### Target Young's modulus among crystals that contain aluminium

Which of 9 crystals that contain aluminium has a Young's modulus of 80 GPa within 1 GPa is determined by GFN1-xTB calculations in tblite 0.8.0, one candidate at a time.

Earlier calculations provide the volumes per atom below for the candidates.

| candidate | structure | volume per atom (Å³) |
|---|---|---|
| AlGa2AsP2 | C222_1 | 22.3 |
| Al4GaAs5 | R3m | 22.1 |
| Al5GaAs3P3 | P3m1 | 21.7 |
| Al8AsP7 | P3m1 | 21.5 |
| AlGa6Sb2As5 | Cm | 25.0 |
| AlGa2In3As3P3 | P31m | 24.1 |
| Al6AsP5 | P31m | 21.4 |
| Al3Ga2As2P3 | Cm | 22.0 |
| AlGaIn3P5 | C222_1 | 24.4 |

For crystals that contain aluminium, earlier results show that a larger volume per atom mostly goes with a lower Young's modulus, and the choice of candidates follows this. The search begins with Al3Ga2As2P3, at 89 GPa. This is too high, so a crystal with a larger volume per atom is next: AlGa2In3As3P3, at 24.1 Å³. It gives 68 GPa. This is too low, so a crystal with a smaller volume per atom is next: AlGa2AsP2, at 22.3 Å³. It gives 87 GPa. Of the values computed in three runs, the one for AlGa2AsP2 (87 GPa) came closest. By those results and the search rule, the wanted crystal should have a volume per atom between 22.3 Å³ and 24.1 Å³. No untried candidate falls there, so the search ends without a result.